Here we search for the strain along [010] under uniaxial stress that gives Cs2Cu2Br3Cl3 (Cm) a volume per atom of 28.033 Å³, within 0.020 Å³. Each run is a calculation with PBEsol in VASP 6.6.1. We can only run the calculations at the following settings: -0.8, 0, +0.8 and +1.6 %. Values in between are not available.

We start at -0.8 % and get 27.937 Å³. The current result is too low. We can use what we know, namely that stretching a crystal usually gives it more volume, to pick +0.8 % as the next setting. It gives 28.175 Å³. With a straight line through the two latest results, we expect the target near -0.15 %. The nearest setting we have is 0 %, and there we get 28.029 Å³. Good, that lies within the tolerance of the target value. The search ends here.